**Finding the biaxial strain in the (001) plane for a target strain normal to the plane in HfTaPb2O6 (P4/mmm)**

The workflow varies the biaxial strain in the (001) plane for HfTaPb2O6 (P4/mmm). It stops when the calculated strain normal to the plane is within 0.060 % of -0.538 %. All runs use PET-OMAD-S in UPET. The available settings are limited to -1, -0.5, +0.5 and +1 %.

A first calculation is made at -0.5 %. It returns 0.301 %.

The current value is too high. It is known that a crystal that is stretched in a plane usually gets thinner across it. The search therefore moves to +1 %, which gives -0.551 %. This value lies within the tolerance. The search is complete after two runs.